## Target ionisation energy within films with (11-20) faces that contain selenium

Calculations with PBE in the unnamed plane-wave code, one candidate at a time, look for an ionisation energy of 5.366 eV within 0.050 eV among 13 films with (11-20) faces that contain selenium. Known mean nearest-neighbour distances of the candidates, taken from earlier calculations, are listed below.

```
candidate           crystal structure    film  mean nearest-neighbour distance (Å)
Cd2Hg2SeS3(11-20)                P3m1  10.7 Å                                 2.50
FeCuSeO(11-20)                   P3m1   5.2 Å                                 2.02
GeSn2Te2Se(11-20)                P3m1   6.5 Å                                 2.74
MgZnSe2(11-20)                    R3m  16.6 Å                                 2.49
GaInSe3(11-20)                    R3c   3.4 Å                                 2.45
ZnCdTeSe(11-20)                   R3m  19.7 Å                                 2.56
Mg3HgSeS3(11-20)                 P3m1  10.3 Å                                 2.45
CdPbSeS(11-20)                    R3m  10.6 Å                                 2.59
CdHgTeSe(11-20)                  P3m1   9.1 Å                                 2.69
Sn2SeS(11-20)                    R-3m   8.4 Å                                 2.70
Cd3Hg2Se2S3(11-20)                R3m   6.4 Å                                 2.54
Zn2Cd2Te3Se(11-20)                R3m   4.4 Å                                 2.60
CdSe(11-20)                 NiAs type  10.2 Å                                 2.71
```

Previous results for films with (11-20) faces that contain selenium mostly pair a larger mean nearest-neighbour distance with a lower ionisation energy, and candidates are chosen accordingly.

Candidate 1 is CdPbSeS(11-20), with an ionisation energy of 5.210 eV. Since the target is undershot, the next candidate is Cd3Hg2Se2S3(11-20), whose mean nearest-neighbour distance is smaller at 2.54 Å, and it returns 5.644 eV. Linear estimate: mean nearest-neighbour distance of about 2.57 Å. Closest remaining candidate ZnCdTeSe(11-20) (2.56 Å) gives 5.396 eV. Match found after three runs: this crystal meets 5.366 eV within tolerance.